# Steering GaAs (zinc blende) towards a target longitudinal speed of sound through the share of As replaced by Sb

Calculations with PET-OMat-S, run in UPET, are used to find the share of As replaced by Sb that brings the longitudinal speed of sound of GaAs (zinc blende) to 4.427 km/s, allowing 0.030 km/s either way. Only certain settings are open to the calculations here, namely 0, 25, 50, 75 and 100 %.

Starting at 50 %, we obtain 4.295 km/s. The value falls short of the target. With only one point, the direction is not yet clear, so we try 0 % next, which yields 4.678 km/s. A linear estimate from the last two runs points to roughly 33 %, so the next run is at 25 %, the nearest available, giving 4.439 km/s. The result is within the tolerance, so the search finishes after three runs.